The aim is to find, among 9 crystals of three elements, one whose density equals 7.175 g/cm³ within 0.200 g/cm³. Candidates are calculated one at a time with PET-MAD-S 1.6, using UPET. The candidates and their known mean atomic mass are as follows.

| candidate | structure | mean atomic mass (u) |
|---|---|---|
| HfTi2N3 | Immm | 53 |
| AlBN2 | Pmn2_1 | 16 |
| Al5C3N | P6_3/mmc | 21 |
| NaBiO2 | C2/c | 66 |
| Ga5As3P2 | R3m | 64 |
| Zn2AuPd | Heusler | 109 |
| Y3Si6N11 | P4bm | 29 |
| VMoC | I-4m2 | 53 |
| MgHgTe2 | Imma | 120 |

Among crystals of three elements, a higher mean atomic mass mostly goes with a higher density, according to earlier results. The search uses this trend.

The first candidate is AlBN2, with a calculated density of 3.416 g/cm³. To raise the result, we select Ga5As3P2, with a higher mean atomic mass of 64 u. Its value is 4.851 g/cm³. Since the result falls short of the target, the next candidate has a higher mean atomic mass. This is Zn2AuPd (109 u), which gives 12.254 g/cm³. A straight line through the last two results puts the target at a mean atomic mass of about 78 u. Of the remaining candidates, NaBiO2 comes nearest (66 u), and it gives 7.089 g/cm³. This crystal is therefore the one sought, found after four runs.